Among 14 crystals of space group P4/mmm that contain oxygen, the one with a band gap of 2.144 eV is to be found, to within 0.100 eV. The candidates are calculated one at a time in the unnamed plane-wave code with PBE+U. The table below gives the volume per atom for each candidate, as obtained in earlier calculations.

```
candidate	volume per atom (Å³)
Ce3ZrO8	13.014
TiAlBi2O6	11.853
Ba2HfNbO6	14.448
Nb3GeO8	10.683
Sr2ZrHfO6	14.411
Ba2ZrTiO6	14.060
HfTi2Pb3O9	13.247
ZrTi2Pb3O9	13.320
Ba2HfPbO6	15.554
Ba2ZrHfO6	14.995
Sr2ZrTiO6	13.464
Sr2TiCrO6	11.928
Sr2TiMoO6	12.566
Sr2ZrSnO6	14.194
```

For crystals of space group P4/mmm that contain oxygen, the volume per atom and the band gap have mostly risen together in earlier results: a larger volume per atom went with a larger band gap. The next candidate is chosen on this basis. A value of 2.473 eV is obtained for Ba2ZrTiO6, the first candidate. A smaller volume per atom should bring the value down, so Sr2ZrTiO6 is chosen, with 13.464 Å³. Its result is 2.355 eV. If a straight line is drawn through the last two results, the target is expected at a volume per atom of about 12.398 Å³. The closest candidate left is Sr2TiMoO6 (12.566 Å³), for which 0.000 eV is obtained. A linear estimate from the last two results gives a volume per atom of about 13.384 Å³ for the target. Among those left, ZrTi2Pb3O9 is nearest with 13.320 Å³. It gives 2.206 eV. The crystal that was sought has thus been found.